### A target electron affinity among sheets that contain selenium

We calculate the electron affinity of 12 sheets that contain selenium one by one with PBE+D3(BJ) in CP2K until one reaches 4.02 eV within 0.06 eV. Earlier calculations give the band gap of each candidate, as the following table lists.

\begin{tabular}{lrr}
\hline
candidate & form & band gap (eV) \\
\hline
GeSn2Se6 & 2 layers & 0.24 \\
SnSe2 & single layer & 0.75 \\
PbAsSe & single layer & 0.88 \\
In8Te2Se5S & single layer & 1.50 \\
Ga2SeS & 2 layers & 1.72 \\
GaSe & parallel, Se over Ga & 1.48 \\
BiSbTe2Se & 3 layers & 0.34 \\
GaInTeSe & 2 layers & 0.88 \\
Sn3Se4S2 & single layer & 0.79 \\
Ga4TeSe2S & 2 layers & 1.34 \\
Ga3TeSe2 & 2 layers & 1.23 \\
Sn3Se2S4 & single layer & 0.96 \\
\hline
\end{tabular}

Earlier results establish a rule that holds for sheets that contain selenium: as the band gap rises, the electron affinity mostly falls. This rule steers the search.

For the first candidate, PbAsSe, the calculation yields 4.80 eV. This is too high, so we turn to a crystal with a larger band gap: GaSe, with 1.48 eV, which gives 3.98 eV. This crystal meets the target of 4.02 eV, and the search stops.